# Value of isotropic strain giving a required shortest interatomic distance for NaLaO2 (R-3m)

Sought: the isotropic strain at which NaLaO2 (R-3m) has a shortest interatomic distance of 2.405 Å, within 0.002 Å. Calculated with PBEsol in the unnamed code. No settings other than -1.33, -0.58, -0.38, 0, +0.52 and +1.93 % are available for runs.

A first run at 0 % yields 2.423 Å. The current value is too high. It is known that stretching the lattice lengthens the bonds. The next setting is therefore -0.58 %, giving 2.415 Å. A straight line through the last two runs reaches the target at about -1.31 %. The nearest available setting, -1.33 %, gives 2.405 Å. This is within the tolerance. The search is complete after three runs.

The table below gives every run in order of execution.

| strain (%) | shortest distance (Å) |
|---|---|
| 0 | 2.423 |
| -0.58 | 2.415 |
| -1.33 | 2.405 |